To find a crystal among 10 crystals that contain silicon with a maximum atomic spin moment of 6.99 μB (within 0.20 μB), I calculated candidates one at a time using PBE+U in VASP.

Earlier calculations give the volume per atom of every candidate, listed below.

```
candidate    structure  volume per atom (Å³)
Mn3CrSiO7         P6_3                 11.64
Eu4SiGeS8       Pmc2_1                 25.07
Eu6Mg23Si        Fm-3m                 27.19
La3V5SiO14          P1                 13.59
GdRh3Si7          R-3c                 15.37
ZnFeSi2O6         C2/c                 11.72
Gd6MgSi2S14         P3                 21.52
NiAgSi2O6         C2/c                 11.52
Na2NiSiO4           Pc                 13.01
NiAg2Si2O6        Fdd2                 13.91
```

The choice is guided by a trend seen in earlier results for crystals that contain silicon: a larger volume per atom mostly goes with a larger maximum atomic spin moment.

For ZnFeSi2O6, the first candidate, the calculation gives 3.76 μB.

The value falls short, so the choice falls on GdRh3Si7, which has a larger volume per atom of 15.37 Å³. It gives 6.88 μB.

Close enough: this is the crystal that was wanted.